### Screening of crystals of three elements by band gap

Which of 13 crystals of three elements has a band gap of 0.80 eV, within 0.10 eV? Candidates were calculated one at a time with PBEsol+D3(BJ) in GPAW. The crystal structures had been relaxed with r2SCAN beforehand. Known values of the mean atomic mass for the candidates were as follows:

```
candidate  structure  mean atomic mass (u)
ZnCu2O4       I4_1/a                    37
RbZn4As3      P4/mmm                    71
ZnCdTe2           Cm                   108
MgZn3O4           Cm                    36
Al3SbAs2          Cm                    59
LiHS            Ama2                    13
Cd6SeS5         P3m1                    76
Au5Cl4F       I4/mmm                   115
AgNO3            R3m                    34
SrCaO2        P4/mmm                    40
GaAlN2         I-42d                    31
SrGaSn      P6_3/mmc                    92
MgZn3O4           Pc                    36
```

The candidates were ordered using earlier results for crystals of three elements: in those, a higher mean atomic mass mostly meant a smaller band gap.

The search began with AgNO3, which gave 1.48 eV. The value was above the target. A higher mean atomic mass was needed, and SrCaO2, at 40 u, gave 3.30 eV. Against the rule of thumb, SrCaO2 took the result further from the target. The mean atomic mass was clearly not the only factor, and the search continued. Being too high, the result pointed to a higher mean atomic mass. ZnCdTe2 (108 u) was calculated next and gave 0.76 eV. This crystal met the target within the tolerance, so the search ended here.